The target is a pressure of -1.4 GPa for SnO (litharge), within 0.1 GPa, and the setting to find is the biaxial strain in the plane normal to [001]. The runs used PBE+D3(BJ) in the unnamed code. Runs are possible only at -1.94, -0.59, +1.35 and +1.64 %.

I started at -0.59 %, which gives 0.7 GPa. The value so far is too high. Since stretching a crystal lowers the pressure in it, the next run was +1.64 %, which gave -1.7 GPa.

Drawing a straight line through the last two results puts the target near +1.36 %. I ran the nearest setting, +1.35 %, and got -1.4 GPa. This lies within the tolerance of the target, which ends the search.